The aim is to identify, among 10 crystals that contain niobium, a crystal with an effective hole mass of 1.8 mₑ within 0.1 mₑ, calculating the effective hole mass of one candidate after another with PBEsol in VASP. Earlier calculations give the minimum direct gap of each candidate, as listed in the table below.

| candidate | structure | minimum direct gap (eV) |
|---|---|---|
| Sr3NbGaO7 | I4mm | 1.03 |
| NbSe2F | P2_12_12_1 | 0.53 |
| NbCu3Se3S | R3m | 1.84 |
| TaNbP2O10 | Pm | 2.28 |
| MgNb2O6 | Pbcn | 3.65 |
| Lu3NbO7 | Cmcm | 2.76 |
| NbGaO4 | Cmmm | 1.57 |
| Ta3NbN4 | C2 | 0.72 |
| Nb2SnO6 | P-3m1 | 1.25 |
| TaNb2SbO10 | P4mm | 1.05 |

For crystals that contain niobium, earlier calculations indicate that where the minimum direct gap is larger, the effective hole mass is mostly larger as well. This trend steers the search. The calculation for Sr3NbGaO7, the first candidate, yields an effective hole mass of 1.3 mₑ. As the result is too low, the search moves to a larger minimum direct gap and takes NbGaO4 (1.57 eV), which comes out at 1.8 mₑ. This meets the target of 1.8 mₑ within the tolerance, so this crystal is the match, after two runs.